The study searches 12 films that contain chromium for one with a net spin moment per atom of 2.248 μB, within 0.040 μB. We compute the net spin moment per atom for one candidate after another, using r2SCAN in the unnamed code. The structures come from a prior relaxation with PBEsol. The following table collects the density of states near the Fermi level of the candidates, taken from earlier calculations.

```
candidate             crystal structure                     film  DOS within 0.2 eV of the Fermi level (states/eV per atom)
MnCrNiPd(110)                         –   8 Å, Cr at the surface                                                        0.7
Ti3Cr2N5(100)                      C2/m                   17.0 Å                                                        0.3
Mn2CrFeAs4(010)                       –  12 Å, Fe at the surface                                                        0.6
Cr2GaC(10-10)                  P6_3/mmc                    7.4 Å                                                        0.6
Li10V3Cr2Al5O20(100)                  –  10 Å, Cr at the surface                                                        0.2
ZrTi3CrN5(110)                     I4mm                    6.4 Å                                                        0.3
Mn2CrMoAs4(010)                       –  12 Å, Mo at the surface                                                        0.6
CrB(001)                           Cmcm                   11.6 Å                                                        0.6
TaCrN2(010)                          Cm                    4.1 Å                                                        0.5
TiCr2S4(001)                       C2/m                   15.8 Å                                                        0.6
Ti3CrCN3(010)                        Cm                    4.5 Å                                                        0.4
Nb4CrN5(110)                     I4/mmm                    8.6 Å                                                        0.4
```

Among films that contain chromium, a higher density of states near the Fermi level mostly goes with a larger net spin moment per atom, according to earlier results. The search uses this to pick the next candidate. The search starts with Mn2CrMoAs4(010) and yields 0.940 μB. Since the value lies below the target, we choose a higher density of states near the Fermi level and calculate MnCrNiPd(110) (0.7 states/eV per atom), which gives 2.234 μB. With this result the search finds its crystal and stops after two runs.